### Finding the right strain along [1-100] under uniaxial stress for a chosen transverse strain in NbN (NiAs type)

At which strain along [1-100] under uniaxial stress does the transverse strain of NbN (NiAs type) reach 0.20 %, to within 0.04 %? Calculations with LDA in VASP can answer that. Here the choice is restricted: a run can be set up at -1.5, -0.75, +0.75 and +1.5 %, but nowhere else.

To begin with, a calculation at +1.5 % yields -0.38 %.

It is well established that a crystal that is stretched in one direction usually shrinks across it. Given that the current value is too low, -0.75 % is the natural next choice, and it yields 0.20 %. With that, the target of 0.20 % is met within the tolerance after two runs.